Calculations with PBE+rVV10L in VASP 6.6.1 show at which biaxial strain in the (001) plane the band gap of Rb3Na2Br5 (I4/mmm) comes to 3.60 eV, within 0.01 eV. All structures were first relaxed with PBE. The calculations here used those structures. Only the settings 0, +1.5, +3 and +4.5 % are available for runs.

At 0 %, the first run yields 3.67 eV.

The search started from an extreme setting. That run gave a value that was too high. All remaining settings therefore lie on one side. The next choice was +3 %, which gave 3.60 eV. The value falls within the tolerance. The search took two runs in all.